Volume per atom of YScTaNbO8 (P2) as a function of strain along [001] under uniaxial stress

The strain along [001] under uniaxial stress at which the volume per atom of YScTaNbO8 (P2) reaches 12.10 Å³, within 0.01 Å³, is sought by calculations with r2SCAN in VASP. The available settings are limited to -3.6, -2.4, -1.2 and 0 %.

The initial calculation is performed at 0 % and yields 12.16 Å³.

The value obtained so far is too high. Since stretching a crystal usually gives it more volume, −1.2 % was run next, and 12.10 Å³ was obtained. The tolerance is met, and the search is concluded after two runs.